Candidates: 13 crystals of space group I4/mmm. Wanted: a mean nearest-neighbour distance of 1.9732 Å, tolerance 0.0400 Å. The mean nearest-neighbour distance is computed candidate by candidate with r2SCAN+D3(BJ)-ATM in the unnamed code. Each candidate's mean atomic mass is known in advance:

```json
[
  {"candidate": "Ca4Bi2O", "mean atomic mass (u)": 85},
  {"candidate": "La3Te2S", "mean atomic mass (u)": 117},
  {"candidate": "AlCu8", "mean atomic mass (u)": 59},
  {"candidate": "Ti2N2O", "mean atomic mass (u)": 28},
  {"candidate": "Ba3Sn2Te7", "mean atomic mass (u)": 129},
  {"candidate": "Ba3Zr2Te7", "mean atomic mass (u)": 124},
  {"candidate": "Ba3Zr2S7", "mean atomic mass (u)": 68},
  {"candidate": "LiAuO", "mean atomic mass (u)": 73},
  {"candidate": "LiAgO", "mean atomic mass (u)": 44},
  {"candidate": "SrCu2S2", "mean atomic mass (u)": 56},
  {"candidate": "Ta5Te2", "mean atomic mass (u)": 166},
  {"candidate": "Cu5Ag3", "mean atomic mass (u)": 80},
  {"candidate": "Pt2Ge", "mean atomic mass (u)": 154}
]
```

The search relies on earlier results for crystals of space group I4/mmm. In these, the mean nearest-neighbour distance is mostly larger where the mean atomic mass is higher. Candidate 1 is La3Te2S. The calculated mean nearest-neighbour distance is 2.9882 Å. The result is above the target. Ti2N2O has a lower mean atomic mass (28 u) and is tried next. It gives 1.8809 Å. By a straight line through the last two points, the target lies at a mean atomic mass of about 35 u. The next pick is LiAgO (44 u), which gives 1.9643 Å. This crystal fits. The search is complete after three runs.